The task is to find the biaxial strain in the (111) plane at which the in-plane stress of Si7C (P-43m) reaches 2.1 GPa, within 0.4 GPa. PBEsol calculations in VASP provide the answer. We can run calculations only at -1.6, -0.8, +0.8 and +1.6 %.

Starting at +1.6 %, the result is 3.8 GPa. The current result is too high, and more stretching needs more tensile stress. The search therefore tries +0.8 % next and obtains 2.0 GPa. This lies within the tolerance around the target of 2.1 GPa, so the search stops after two runs. Interpolating the results gives about +0.844 % for exactly 2.1 GPa.